# Finding the pressure that gives GaAs (Pa-3) a target density

The question is which pressure gives GaAs (Pa-3) a density of 5.82 g/cm³, within 0.02 g/cm³. Runs at several settings with r2SCAN in VASP answer it. For reference, the available settings are 0, 1.5, 3 and 6 GPa, and no others.

The first run, at 0 GPa, gives 5.69 g/cm³.

The current value is too low. From physics, pressure raises the density, so the search steps to 1.5 GPa. This gives 5.82 g/cm³. This lies within the tolerance, so the search ends after two runs.